**Selecting from crystals that contain indium by estimated Vickers hardness**

The target is an estimated Vickers hardness of 3.63 GPa, within 0.09 GPa. The candidates are 10 crystals that contain indium. Each run uses PET-OMat-S in UPET on one candidate.

Previous calculations provide the bulk modulus of all candidates. The table below lists them.

| candidate | bulk modulus (GPa) |
|---|---|
| In3SbP2 (I-4m2) | 48.4 |
| Al2GaIn3As3P3 (P31m) | 60.3 |
| Ga2InAs3 (P3m1) | 54.0 |
| Al2InAsP2 (Imm2) | 69.2 |
| Ga2InSb3 (Imm2) | 41.4 |
| Al5Ga2InAs2N6 (Imm2) | 118.2 |
| Al3In3SbAs2P3 (Pm) | 57.9 |
| In4SbAsP2 (P-42m) | 48.4 |
| Ga2InSbAs2 (I-4m2) | 49.4 |
| Al4In4Sb5As3 (Pmm2) | 47.1 |

Within crystals that contain indium, the estimated Vickers hardness is mostly higher where the bulk modulus is higher. This rule from earlier results directs the search.

The search starts with Al2GaIn3As3P3. The result is 4.88 GPa.

The target is lower than this. A lower bulk modulus is needed. Ga2InSb3, with 41.4 GPa, yields 3.55 GPa.

The result matches the target of 3.63 GPa within the tolerance. The search ends with this crystal.